### Search over pressure for a set maximum zone-centre phonon frequency without LO shift in ZrHfO4 (P4/mmm)

This brief seeks the pressure that brings the maximum zone-centre phonon frequency without LO shift of ZrHfO4 (P4/mmm) to 706.34 cm⁻¹ within 2.00 cm⁻¹, using PBEsol in VASP. The available settings are limited to 0, 5, 10 and 15 GPa.

The first run, at 15 GPa, gives 734.27 cm⁻¹. The search began at one end of the range, where the value came out too high. Moving to the only side left, 5 GPa gives 705.47 cm⁻¹. That meets the target of 706.34 cm⁻¹ within the tolerance, and the search stops after two runs.